## Finding a target minimum direct gap within crystals of space group I-42d

Task: among 12 crystals of space group I-42d, find one with a minimum direct gap of 1.4 eV, within 0.1 eV. The minimum direct gap is calculated one candidate at a time with HSE06@PBE in GPAW. Geometries were taken from PBEsol relaxations done before these calculations. Known in advance, the mean atomic mass of each candidate is listed below:

```
candidate,mean atomic mass (u)
MgCN2,16.1
MgSiSb2,74.0
ZrSe2,83.1
BeSiAs2,46.7
KInS2,54.5
LiGaTe2,83.0
SiGe2Sn,73.0
GaAlSb2,85.1
Hf2SiN4,63.0
ZnGeP2,50.0
Zn2SiO4,31.8
B2PN,16.7
```

In earlier results on crystals of space group I-42d, mean atomic masses and minimum direct gaps mostly move in opposite directions: a higher mean atomic mass, a smaller minimum direct gap. That guides the choice. To begin, ZrSe2 was calculated. It gives 2.8 eV. The last result is above the target, so the search moves to a higher mean atomic mass. GaAlSb2, with 85.1 u, gives 1.4 eV. With this result, the crystal sought is identified.